Search among crystals of space group Cmmm that contain copper for a target maximum zone-centre phonon frequency without LO shift

Among 13 crystals of space group Cmmm that contain copper, one with a maximum zone-centre phonon frequency without LO shift of 164.0 cm⁻¹ within 10.0 cm⁻¹ is sought. SevenNet-l3i5 calculations in SevenNet treat one candidate at a time. Known values of mean atomic mass for all candidates:

| candidate | mean atomic mass (u) |
|---|---|
| AlCoCu2 | 53.3 |
| Al2CuIr | 77.4 |
| ZnCu3F8 | 34.0 |
| ZnCuF4 | 34.2 |
| GaCuF4 | 34.9 |
| AlCu2B2 | 35.1 |
| AlCu2Pt | 87.3 |
| CrCuF4 | 31.9 |
| La2CdCu2 | 103.5 |
| Cu5AgPt2 | 102.0 |
| Al8CoCuRh2Ru4 | 59.3 |
| CuBiCl4 | 69.1 |
| AlCu2Ir | 86.6 |

In earlier results for crystals of space group Cmmm that contain copper, those whose mean atomic mass is higher mostly have a lower maximum zone-centre phonon frequency without LO shift. The selection follows this rule, restricted to crystals of space group Cmmm that contain copper.

First candidate: GaCuF4, giving 445.1 cm⁻¹. This is too high, so a crystal with a higher mean atomic mass is next: Al2CuIr, with 77.4 u. It gives 383.4 cm⁻¹. The result exceeds the target. Next is La2CdCu2, whose mean atomic mass is higher at 103.5 u, and it gives 165.2 cm⁻¹. This crystal is the one that was looked for. No further candidates are checked.